At which biaxial strain in the (100) plane does the mean nearest-neighbour distance of TaNbS2O2 (Cm) reach 2.2061 Å, within 0.0010 Å? Calculations with PBE+D3(BJ) in VASP are used to find it. Calculations are limited to 0, +0.8, +1.6 and +2.4 %.

A first calculation at 0 % yields 2.1852 Å.

The result so far is too low, and stretching a crystal usually moves its atoms apart. This points to +0.8 %. Result: 2.1917 Å.

A linear estimate from the last two runs puts the target near +2.57 %. The next run is at +2.4 %, the closest setting available, and gives 2.2055 Å.

That meets the target of 2.2061 Å. Search complete.